We search 14 crystals of space group Amm2 for a volume per atom of 16.9 Å³, allowing 0.5 Å³. One candidate at a time is calculated with MACE-MPA-0 in MACE 0.3.16.

The table below lists the mean atomic mass of every candidate, known beforehand.

| candidate | mean atomic mass (u) |
|---|---|
| Y3BiSeSO4 | 65.1 |
| La3Rh3Sn2Sb | 120.5 |
| Ta2Si3Ge | 86.5 |
| K2TaVO6 | 40.6 |
| BaCaTi2O6 | 36.9 |
| Ta2NbAsO10 | 49.3 |
| K3TaNb2B2O12 | 34.9 |
| YNbCoAu | 109.4 |
| Ca8Bi3PO2 | 72.2 |
| AlFeBi2O6 | 59.7 |
| TiFeBi2O6 | 61.8 |
| Al4SiSnO10 | 25.9 |
| Cu2Ag3AuSn2 | 110.6 |
| AlGaIn2Sb4 | 101.7 |

For crystals of space group Amm2, earlier results link mean atomic mass and volume per atom: where the mean atomic mass is higher, the volume per atom is mostly larger. This trend guides the choice.

The first candidate is Cu2Ag3AuSn2, with a volume per atom of 18.0 Å³. This is too high, so the next candidate has a lower mean atomic mass: AlGaIn2Sb4, at 101.7 u. It gives 32.8 Å³. The result for AlGaIn2Sb4 moved away from the target, against the rule of thumb. So the mean atomic mass is not all that counts, and the search goes on. To lower the result, a candidate with a lower mean atomic mass was selected, namely K3TaNb2B2O12 (34.9 u). It gave 13.7 Å³. The linear estimate from the last two results places the target near a mean atomic mass of 46.1 u. The closest candidate left is Ta2NbAsO10 (49.3 u), which yields 16.6 Å³. This is the crystal sought. It was found after four runs.